### Locating a prescribed minimum direct gap within crystals of four elements

Target: a minimum direct gap of 2.713 eV, within 0.100 eV. Candidates: 14 crystals of four elements. Method: r2SCAN in GPAW, one candidate per run. Known values of the volume per atom, from previous calculations, for all candidates:

| candidate | structure | volume per atom (Å³) |
|---|---|---|
| Zn2SiGeSb4 | Pc | 27.809 |
| Sc2GeSnO7 | Cm | 13.344 |
| Al4Bi2SbAs | P-42m | 28.938 |
| HfTiPb2O6 | Fm-3m | 13.123 |
| AlGa2P2N | I-4m2 | 17.207 |
| Sr2ZnWO6 | Fm-3m | 12.541 |
| ScNbPb2O6 | Pmm2 | 13.910 |
| MgZnPI | Pmm2 | 28.011 |
| K2TaNbO6 | Fm-3m | 12.687 |
| GaInAg2S4 | I-42m | 23.064 |
| CsGeIBr2 | P4/mmm | 36.679 |
| HfCdMoO6 | P312 | 12.722 |
| Zn3HgSe2S2 | P3m1 | 22.640 |
| Ge2Bi2Te4S | Cm | 32.843 |

Among crystals of four elements, a larger volume per atom has mostly gone with a smaller minimum direct gap in earlier results. The search uses this as a guide.

1. The search starts with AlGa2P2N, which gives 1.055 eV.
2. The result falls short of the target. Next comes Sr2ZnWO6, whose volume per atom is smaller at 12.541 Å³. Result: 3.522 eV.
3. The last two results define a straight line that reaches the target at a volume per atom of about 14.071 Å³. The next candidate, ScNbPb2O6 (13.910 Å³), gives 2.740 eV.

This crystal is the one sought, and the search stops after three runs.